Which of 13 crystals of space group Pm has a band gap of 1.2 eV, within 0.1 eV? The band gap is calculated for one candidate at a time. The calculations use LDA in VASP 6.6.1.

The formation energy of every candidate is known from earlier calculations. Here they are.

```
candidate    formation energy (eV/atom)
MgZnCd4S6                         -0.84
Mn2Fe5NiB4                        -0.40
BaCaTi2O6                         -3.52
CdCoSb2S2                         -0.31
CoNi2PdGe4                        -0.41
Ti2NiPtSi4                        -0.59
SiGePb2O8                         -1.75
Zr4As5P3                          -0.98
La3YO6                            -3.83
SnH5CIBr2N2                       -0.63
GaIn5As5P                         -0.22
Lu3YO6                            -4.06
Zn5CdHg2Te8                       -0.30
```

Among crystals of space group Pm, a higher formation energy mostly goes with a smaller band gap. Earlier results show this. We use it to pick the next candidate.

First comes La3YO6. Its result is 3.7 eV. This lies above the target. A higher formation energy should help. Zr4As5P3 is taken next, with a formation energy of -0.98 eV/atom. The result is 0.0 eV. The last two results define a straight line. That line meets the target at a formation energy near -1.90 eV/atom. So SiGePb2O8 is next, at -1.75 eV/atom. It yields 0.3 eV. This lies below the target. A lower formation energy should help. BaCaTi2O6 is taken next, with a formation energy of -3.52 eV/atom. The result is 2.0 eV. Consider where the search now stands. Judging by the results and the search rule, the wanted formation energy lies between -3.52 eV/atom and -1.75 eV/atom. Every candidate still untried falls outside this interval. The best result so far is that of BaCaTi2O6. It reached 2.0 eV. The search therefore closes without a match.